# A target electronic permittivity: choosing among crystals of two elements

The task: among 12 crystals of two elements, find one with an electronic permittivity of 5.96, within 0.10. Each candidate takes an r2SCAN+D4 calculation in the unnamed code, run one after another. The table below lists the band gap of every candidate, taken from earlier calculations.

```
candidate    structure  band gap (eV)
ZnS        zinc blende            2.8
KCl          rock salt            5.9
SiO2              Pa-3            5.5
CdS        zinc blende            1.6
ZnF2          P4_2/mnm            4.3
ZnO2              Pa-3            2.9
AgCl         rock salt            1.5
In2Te5            I4/m            1.3
Si3N4             P31c            5.4
La2O3            P-3m1            4.2
GaN        zinc blende            2.2
Ca3N2             R-3c            1.2
```

In earlier results for crystals of two elements, the electronic permittivity mostly falls as the band gap rises, so a larger band gap points to a lower electronic permittivity. This guides our choice.

First comes ZnF2: 2.42. Since the value is too low, the next candidate has a smaller band gap: CdS with 1.6 eV, giving 5.49. Fitting a straight line to the last two points suggests a band gap of about 1.2 eV. The candidate closest to that is Ca3N2 (1.2 eV): 5.98. That matches 5.96 closely enough, and we have found our crystal.